A wanted band gap for W4Te5Se3 (P3m1) by adjusting the biaxial strain in the (0001) plane

Sought: the biaxial strain in the (0001) plane that brings the band gap of W4Te5Se3 (P3m1) to 1.028 eV, within 0.005 eV. Each run uses HSE06@PBE in GPAW. The crystal structures were relaxed beforehand with rev-vdW-DF2. Runs are restricted to -0.8, 0, +0.8 and +1.6 %, and the search is confined to these settings.

The search begins at 0 %, with a result of 1.046 eV. The value is too high. One run gives no direction, so the next run is at -0.8 %, giving 1.080 eV. Since the last step went the wrong way, the next run is at +0.8 %, on the opposite side. It gives 1.027 eV. This is within the tolerance. The search is complete after three runs.